This study searches for the biaxial strain in the (11-20) plane that brings the strain normal to the plane of NaLiTaNbO6 (R3) to -1.259 %, to within 0.200 %, using PBE calculations in VASP 6.6.1. Only the settings -3, -1.5, +1.5 and +3 % were available for the runs.

The search begins at -3 %, with a result of 1.879 %. At this point the result is too high. It is known that a crystal that is stretched in a plane usually gets thinner across it. This points the search toward -1.5 %, where the value is 0.901 %. From the last two runs, a linear estimate puts the target at about +1.8 %. The closest setting available is +1.5 %, and there the result is -0.736 %. According to a straight line through the previous two runs, the target lies at about +2.5 %. At +3 %, the setting closest to this, the calculation gives -1.238 %. That value is close enough to the target of -1.259 %, and no further runs are needed.

Each run mentioned above appears in the table that follows, in the order in which it was performed.

\begin{tabular}{lr}
\hline
strain (\%) & normal strain (\%) \\
\hline
-3 & 1.879 \\
-1.5 & 0.901 \\
1.5 & -0.736 \\
3 & -1.238 \\
\hline
\end{tabular}